We ask which of 13 crystals of three elements has a maximum zone-centre phonon frequency without LO shift of 445 cm⁻¹, within 30 cm⁻¹, and calculate the maximum zone-centre phonon frequency without LO shift one candidate at a time with PBEsol in VASP 6.6.1.

We start from the mean atomic mass, which the table gives for each candidate.

| candidate | mean atomic mass (u) |
|---|---|
| MoSO (P4/nmm) | 48 |
| NaSbO3 (P4/mbm) | 39 |
| In4Sb3P (Pmm2) | 107 |
| Al6P5N (P31m) | 28 |
| Ga2BiP (I-42d) | 95 |
| YPdSn (half-Heusler) | 105 |
| Al2CO (P-4m2) | 20 |
| AlSb2P3 (I-4m2) | 61 |
| BaLiBi (P6_3/mmc) | 118 |
| Rb2PdC2 (P-3m1) | 60 |
| AgPtW2 (Pmm2) | 168 |
| MoSnS4 (I-4) | 57 |
| KSnBi (P6_3mc) | 122 |

The choice follows a trend in earlier results for crystals of three elements: a higher mean atomic mass usually comes with a lower maximum zone-centre phonon frequency without LO shift. The search starts with MoSO and yields 723 cm⁻¹. The result exceeds the target. We therefore pick Rb2PdC2, whose mean atomic mass is higher at 60 u, and obtain 1823 cm⁻¹. The result for Rb2PdC2 moves away from the target, against the rule of thumb, so the mean atomic mass is not all that counts. The search goes on. Since the value lies above the target, we choose a higher mean atomic mass and calculate AgPtW2 (168 u), which gives 210 cm⁻¹. Too low. The next candidate, KSnBi, has a lower mean atomic mass (122 u) and yields 152 cm⁻¹. With KSnBi, the value moves away from the target despite the rule of thumb. The mean atomic mass is thus not the only factor, and we go on. Since the value lies below the target, we choose a lower mean atomic mass and calculate Ga2BiP (95 u), which gives 342 cm⁻¹. Since the value lies below the target, we choose a lower mean atomic mass and calculate AlSb2P3 (61 u), which gives 423 cm⁻¹. This crystal is the one the search looks for, so it ends here.